Searching over strain along [010] under uniaxial stress for a target uniaxial stress in HfNbSi2Ge2 (C2)

For HfNbSi2Ge2 (C2) I wanted the strain along [010] under uniaxial stress at which the uniaxial stress reaches 1.19 GPa, within 0.20 GPa. I searched for it with PBE calculations in GPAW. The settings are limited to -1, -0.5, +0.5 and +1 %, so any run has to use one of them.

I started at -1 %, which gave -2.58 GPa. The current value is too low. More stretching needs more tensile stress, so I chose -0.5 % as the next setting. It gave -1.27 GPa.

A straight line through the last two runs reaches the target at about +0.44 %. The nearest setting available is +0.5 %, and it gave 1.21 GPa. Since this lies within the tolerance, no further runs were needed. The search took three runs in total.